For HfTeF2 (P4/mmm), we search for the share of F replaced by H that gives a volume per atom of 23.0 Å³ within 0.1 Å³, calculating each setting with PBEsol in VASP 6.6.1. Keep in mind that calculations are available only at 0, 25, 50, 75 and 100 %, so the answer has to be one of these settings.

We start at 100 % and obtain 20.3 Å³. A value that is too low at an extreme setting leaves only one direction open. Accordingly, 50 % was examined next, and it gave 21.8 Å³. From the last two runs, a linear estimate gives roughly 10 %. The closest available choice is 0 %, where we find 23.0 Å³. The target is met within the tolerance, and the search is complete.